### WTeS (P-6m2): setting the in-plane stress by biaxial strain in the (0001) plane

The aim is to find the biaxial strain in the (0001) plane at which the in-plane stress of WTeS (P-6m2) reaches 4.505 GPa, to within 0.600 GPa. Calculations with PBE+D3(BJ) in VASP are used for this. The choice of setting is confined to -2.4, -1.2, +1.2 and +2.4 %.

Starting at -2.4 % gives -6.314 GPa. Because more stretching needs more tensile stress, a value that is too low points towards +1.2 %. That setting yields 2.581 GPa. A straight line through the last two runs reaches the target at about +2.0 %. The nearest available setting is +2.4 %, which gives 4.839 GPa. The search ends at +2.4 %: 4.839 GPa, within tolerance, after three runs.

Table of runs, in order of execution:

| strain (%) | in-plane stress (GPa) |
|---|---|
| -2.4 | -6.314 |
| 1.2 | 2.581 |
| 2.4 | 4.839 |